Out of 8 films that contain tellurium, the search looks for one with an electron affinity of 3.69 eV ± 0.03 eV. Each candidate is calculated in turn with PBE+D3 in GPAW. Before the present calculations, each structure was relaxed with PBE. The band gap of each candidate is known from earlier calculations and is listed below.

```
candidate         crystal structure    film  band gap (eV)
Cd2TeSe(11-20)                 P3m1   9.1 Å          1.460
MgZnCdTe3(11-20)               P3m1   4.5 Å          2.322
Zn2TeSe(11-20)                 P3m1   8.4 Å          1.852
CsKTe3(110)                  Cmc2_1   6.9 Å          1.093
ZnCdTe2(11-20)                 P3m1   6.7 Å          1.927
CdTe(10-10)                wurtzite   4.0 Å          1.880
CdHgTeSe(11-20)                 R3m   9.1 Å          1.006
Ga2Te3(010)                      Cc  12.9 Å          0.599
```

Among films that contain tellurium, a larger band gap has mostly gone with a smaller electron affinity in earlier results, and the search uses this as a guide. The first candidate is CdTe(10-10), with an electron affinity of 3.42 eV. Since the result is below target, Cd2TeSe(11-20) is chosen for its smaller band gap of 1.460 eV. It gives 4.14 eV. On a straight line through the last two points, the target corresponds to a band gap of approximately 1.722 eV. The nearest remaining crystal, Zn2TeSe(11-20) (1.852 eV), gives 3.70 eV. With this result the target of 3.69 eV is met within the tolerance, and this crystal is therefore the answer.